To find a crystal with a band gap of 1.360 eV (within 0.050 eV) among 9 crystals of space group R3m, I ran TPSS calculations in VASP 6.6.1, one candidate after another. The structures had already been relaxed with PBEsol before any of these calculations.

The mean atomic mass of each candidate, which was already available, is shown in the table that follows.

```
candidate  mean atomic mass (u)
GaAl3As4                  56.29
ZnPbTeSe                 119.79
Al5As2P3                  37.77
Ta2Co9Mo                  82.35
Cd4Te3Se                 113.93
Hg4Te3Se                 158.02
Zn4Te3Se                  90.41
CaZnTeSe                  78.01
Si4SnC5                   29.11
```

For crystals of space group R3m, previous results suggest that where the mean atomic mass is higher, the band gap is mostly smaller. I let that guide the search.

1. For Cd4Te3Se, the first candidate, the band gap came out as 0.601 eV.
2. Too low, so I moved to a crystal with a lower mean atomic mass, namely GaAl3As4 (56.29 u), which gave 1.381 eV.

This crystal fits the target, so no further candidates needed checking.